Target density for PdPtGe2 (Pmn2_1): search over pressure

Task: find the pressure at which the density of PdPtGe2 (Pmn2_1) reaches 11.47 g/cm³, within 0.03 g/cm³. Each run calculates the density with PBE in Quantum ESPRESSO 7.5. Calculations can be run at 0, 2.5, 5 and 7.5 GPa and at no other settings.

A first run at 0 GPa yields 11.11 g/cm³. It is known that pressure raises the density. As the value so far is too low, 5 GPa is chosen next and yields 11.49 g/cm³. That is close enough to 11.47 g/cm³, and no further runs are made.